The question here is at which biaxial strain in the (11-20) plane the minimum direct gap of BaCd2P2 (P-3m1) reaches 0.712 eV, within 0.005 eV. Calculations with PBE in VASP 6.6.1 are used to answer it. Calculations are available only at the following settings: -0.5, 0, +0.5 and +1 %.

The search opens with a run at +1 %, which gives 0.667 eV. The opening run was placed at the edge of the range of settings. Its result fell short of the target, which leaves only the settings on one side to explore. Moving to +0.5 % gives 0.713 eV. This is within the tolerance, so the search ends here after two runs. Exactly 0.712 eV would correspond, by interpolation between the runs, to about +0.511 %.